Our candidates are 8 crystals that contain sulfur. The goal is a minimum direct gap of 1.59 eV, within 0.03 eV. Each calculation uses PBE+D2 in Quantum ESPRESSO and covers one crystal. Here is the mean atomic mass of each candidate. These values are already known.

| candidate | structure | mean atomic mass (u) |
|---|---|---|
| Mg2ZnCdS4 | P4mm | 44.33 |
| MoTeS | R3m | 85.20 |
| Sc2Ge2S5 | P-3m1 | 43.94 |
| MoS2 | P6_3/mmc | 53.36 |
| CdS | rock salt | 72.23 |
| ZrS2 | CdI2 type | 51.78 |
| Rb2S | antifluorite | 67.67 |
| Al4TeSe2S | P3m1 | 53.19 |

To choose, we use what earlier results show for crystals that contain sulfur. Those with a higher mean atomic mass mostly have a larger minimum direct gap as well.

First candidate: Mg2ZnCdS4. Its minimum direct gap is 1.39 eV. The result is too low. We move to a higher mean atomic mass and take ZrS2 (51.78 u). It gives 1.61 eV. The calculation for ZrS2 gives 1.61 eV, which meets the target. The search took two runs.